Here the question is at which biaxial strain in the (100) plane the volume per atom of K2Hg3Ge2S8 (C2) comes to 26.600 Å³ (within 0.030 Å³). Calculations with r2SCAN in GPAW provide the answer. Runs are available at -1, -0.5, 0, +0.5 and +1 % and at no other settings.

The first run, at −0.5 %, gives 26.297 Å³.
The value so far is too low. Since stretching a crystal usually gives it more volume, the next run moved to 0 %, which gave 26.444 Å³.
Following a straight line through the two most recent runs, we expect the target around +0.53 %. At +0.5 %, the nearest available setting, we obtain 26.586 Å³.
This meets the target of 26.600 Å³ within the tolerance, which concludes the search.